Which of the crystals that contain lanthanum has the wanted formation energy

The question was which of 11 crystals that contain lanthanum had a formation energy of -3.2347 eV/atom, within 0.1000 eV/atom. I calculated the formation energy for one candidate at a time with PBE in Quantum ESPRESSO. The table below lists the volume per atom of each candidate, taken from earlier calculations.

```
candidate,structure,volume per atom (Å³)
LaTiSO2,P4/mmm,15.362
La4S3N2,Pnnm,24.072
NaLaHfTiO6,F-43m,12.874
LaYAl2O6,R32,10.838
LaMgGa,P-62m,25.713
LaCrSO2,P4/mmm,14.742
LaCuNCl,R3m,23.438
LaAsO4,I4_1/amd,15.521
La3NbO7,Cmmm,15.599
LaLuY2N3F3,Pm,15.686
LaGa6,Pm-3m,29.673
```

Among crystals that contain lanthanum, earlier results showed volume per atom and formation energy mostly rising together: a larger volume per atom usually meant a higher formation energy. This guided the choice.

My first pick was LaTiSO2, with a result of -2.5224 eV/atom. Too high, so I moved to a smaller volume per atom and tried LaYAl2O6, whose volume per atom is 10.838 Å³. The result was -3.2452 eV/atom. With this crystal inside the tolerance, the search was complete after two runs.